The goal is a maximum zone-centre phonon frequency without LO shift of 285 cm⁻¹, within 20 cm⁻¹, found among 10 crystals of space group I-42m. The maximum zone-centre phonon frequency without LO shift of each candidate is calculated in turn with LDA in CP2K 2026.2. For reference, the table below gives the volume per atom of the candidates, taken from earlier calculations.

| candidate | volume per atom (Å³) |
|---|---|
| Cu2ZnSnSe4 | 22.149 |
| Cu2HgGeS4 | 18.946 |
| Cu2HgGeTe4 | 27.649 |
| Si7C | 16.640 |
| KTl2AsO4 | 18.295 |
| Si7Ge | 19.812 |
| GaIn3Se4 | 24.786 |
| Rb2HgSnTe4 | 33.795 |
| In4AsP3 | 25.548 |
| Cs2HgSnTe4 | 36.684 |

We can use a trend seen before in crystals of space group I-42m: a larger volume per atom mostly comes with a lower maximum zone-centre phonon frequency without LO shift. It points to the next candidate.

Candidate one is Rb2HgSnTe4, which gives 184 cm⁻¹. The last result sits below the target. Next comes Cu2HgGeTe4, with its smaller volume per atom of 27.649 Å³, and it gives 222 cm⁻¹. Drawing a straight line through the last two results, the target should lie near a volume per atom of 17.460 Å³. The closest remaining candidate is Si7C (16.640 Å³), which gave 707 cm⁻¹. By a linear estimate, the target needs a volume per atom of about 26.219 Å³. Among the remaining crystals, In4AsP3 is closest at 25.548 Å³. Its result is 336 cm⁻¹. The search stops here without a match. Going by the results so far and the rule behind the search, the crystal we want should have a volume per atom between 25.548 Å³ and 27.649 Å³, but none of the untried candidates falls in that range. The closest result was for In4AsP3, at 336 cm⁻¹.